**The biaxial strain in the (111) plane at which WS3 (ReO3 type) attains a chosen mean nearest-neighbour distance**

Using VASP with optB88-vdW, we looked for the biaxial strain in the (111) plane at which WS3 (ReO3 type) attains a mean nearest-neighbour distance of 2.3379 Å, accepting results within 0.0010 Å. Runs are available at -2.4, -1.2, 0, +1.2 and +2.4 % and at no other settings.

The first run, at +1.2 %, gives 2.3523 Å. The value so far is too high. Since stretching a crystal usually moves its atoms apart, the next run moved to 0 %, which gave 2.3450 Å.

From a straight line through the last pair of results, the target should be reached near -1.2 %. The nearest setting available to us is -1.2 %, and it yields 2.3380 Å. The result falls within the tolerance, so this setting is the one we keep.

We list the complete sequence of runs below, from first to last.

| strain (%) | mean nearest-neighbour distance (Å) |
|---|---|
| 1.2 | 2.3523 |
| 0 | 2.3450 |
| -1.2 | 2.3380 |